### Matching a target Debye temperature within crystals of space group P3m1 that contain sulfur

Using PBEsol in VASP, the Debye temperature was computed candidate by candidate to find, among 13 crystals of space group P3m1 that contain sulfur, one at 220.0 K within 10.0 K. The table below gives the known mean atomic mass of each candidate.

| candidate | mean atomic mass (u) |
|---|---|
| Mg3Zn2CdS6 | 42.4 |
| Be3HgSeS3 | 50.3 |
| BeCd3Se2S2 | 71.0 |
| Hg4TeS3 | 128.3 |
| Zn2BeS3 | 39.3 |
| Sc2CS | 33.5 |
| ZnBeS2 | 34.6 |
| LiInS2 | 46.5 |
| Mg2Zn2SeS3 | 44.3 |
| ZnCd2TeS2 | 80.3 |
| Cd3Hg3SeS5 | 98.2 |
| Hg3TeS2 | 132.2 |
| Mg4TeS3 | 40.1 |

For crystals of space group P3m1 that contain sulfur, earlier results indicated that the Debye temperature was mostly lower when the mean atomic mass was higher. The choice of candidates followed this trend.

1. We began with ZnCd2TeS2, which gave 208.2 K.
2. This result was too low, so a crystal with a lower mean atomic mass was taken next: BeCd3Se2S2, with 71.0 u, gave 222.2 K.

This value fell within the tolerance, so the crystal was accepted and the search was concluded.